**Sb2S3 (single layer): band gap against share of S replaced by Se**

At what share of S replaced by Se does the band gap of Sb2S3 (single layer) reach 0.848 eV, within 0.020 eV? To be settled by PBEsol calculations in VASP. Only 0, 16.7, 50, 83.3 and 100 % can be run, and nothing else is available.

Starting at 16.7 % gives 1.163 eV. The value is too high, but a single run gives no direction. Tried 83.3 % next and got 0.976 eV.

Not there yet, though the trend is right. The run at 100 % gives 0.852 eV. Inside the tolerance, so search finished. Total: three runs.